This brief looks among 9 crystals that contain barium for one with a longitudinal speed of sound of 3.16 km/s, with a tolerance of 0.10 km/s. Runs use SevenNet-l3i5+D3(BJ) in SevenNet, one candidate at a time. Earlier calculations give the volume per atom of each candidate:

<table>
<tr><th>candidate</th><th>volume per atom (Å³)</th></tr>
<tr><td>BaSrSn2O4 (P2_1)</td><td>18.660</td></tr>
<tr><td>Ba3HfTi2O9 (Amm2)</td><td>13.749</td></tr>
<tr><td>Ba2SnPbO6 (Fm-3m)</td><td>15.350</td></tr>
<tr><td>Ba3HfSn2O9 (P-3m1)</td><td>14.465</td></tr>
<tr><td>BaSrZr2O6 (Pmm2)</td><td>14.873</td></tr>
<tr><td>BaSr3Sn4O8 (P1)</td><td>17.891</td></tr>
<tr><td>BaHgAsF (P4/nmm)</td><td>22.977</td></tr>
<tr><td>BaZrO3 (I4/mcm)</td><td>15.130</td></tr>
<tr><td>BaGaBH2O3 (P6_3/m)</td><td>12.263</td></tr>
</table>

Guide for the choice: in earlier results for crystals that contain barium, crystals with a larger volume per atom have mostly had a lower longitudinal speed of sound.

My first run is for BaGaBH2O3. The longitudinal speed of sound is 4.80 km/s. The result is above the target. Next is Ba2SnPbO6, whose volume per atom is larger at 15.350 Å³. It gives 5.56 km/s. Contrary to the rule of thumb, the result for Ba2SnPbO6 drifted away from the target. The volume per atom is not the only factor. To bring the result down, I went to BaHgAsF, which has a larger volume per atom (22.977 Å³). Its result was 3.11 km/s. This crystal fits the requirement. Search complete.